**Step by step: screening crystals of three elements for their formation energy**

Our question: among 15 crystals of three elements, which one has a formation energy of -0.437 eV/atom, to within 0.100 eV/atom? Each candidate is calculated separately with PBE+U in VASP 6.6.1.

For every candidate, the mean atomic mass is already known. The table lists it.

| candidate | structure | mean atomic mass (u) |
|---|---|---|
| Gd2TmRu | Pnma | 146.1 |
| FeWO4 | P2/c | 50.6 |
| V3Tl2O8 | P4bm | 53.0 |
| Eu2Ni5C3 | P4/mbm | 63.3 |
| V2Ir2O7 | Fd-3m | 54.4 |
| Mg3V2O8 | Cmce | 23.3 |
| ErMnO3 | P6_3cm | 54.0 |
| EuRu2Ge | P6_3/mmc | 106.7 |
| CrBO3 | R-3c | 22.2 |
| CrInO3 | Pnma | 43.0 |
| Mn3Ni2O8 | Cmce | 31.6 |
| Gd2AlGe6 | C2/m | 86.4 |
| Eu2TbOs | Pnma | 163.3 |
| EuB2S4 | P2_1/c | 43.1 |
| VAgF5 | Pnma | 36.3 |

For crystals of three elements, earlier results suggest that a higher mean atomic mass usually goes with a higher formation energy. This helps us decide which candidate to try.

Starting with Gd2TmRu, we get a formation energy of -0.252 eV/atom. We are above the target, so we go to Gd2AlGe6, whose mean atomic mass of 86.4 u is lower. This gives -0.399 eV/atom. This is within the tolerance of the target, so this crystal is the one we were looking for.